# Searching crystals that contain indium for a wanted density of states near the Fermi level

I looked for a density of states near the Fermi level of 0.30 states/eV per atom, within 0.02 states/eV per atom, among 8 crystals that contain indium. Each candidate was calculated in turn, using r2SCAN+D4 in VASP 6.6.1. The structures were relaxed first, with PBE. These calculations used them as they were.

These are the known mean atomic masses of the candidates:

```json
[
  {"candidate": "AlInBi2 (R-3m)", "mean atomic mass (u)": 140},
  {"candidate": "GaInCuO4 (R3m)", "mean atomic mass (u)": 45},
  {"candidate": "InAg3 (Cu3Au type)", "mean atomic mass (u)": 110},
  {"candidate": "InAlSb2 (R-3m)", "mean atomic mass (u)": 96},
  {"candidate": "AlIn (P4/mmm)", "mean atomic mass (u)": 71},
  {"candidate": "InAuSeS (R3m)", "mean atomic mass (u)": 106},
  {"candidate": "GaIn4As2N3 (R3m)", "mean atomic mass (u)": 72},
  {"candidate": "Ga2InSb2As (P3m1)", "mean atomic mass (u)": 95}
]
```

The choice follows a trend seen for crystals that contain indium: where the mean atomic mass is higher, the density of states near the Fermi level is mostly higher too. First up was Ga2InSb2As. The result was 0.06 states/eV per atom. The result was below the target. So I went to a higher mean atomic mass and chose AlInBi2 (140 u). That gave 0.58 states/eV per atom. The last two results, on a straight line, call for a mean atomic mass near 116 u. Among the remaining crystals, InAg3 is closest with 110 u. Its result was 0.30 states/eV per atom. This one fits, so I stopped here.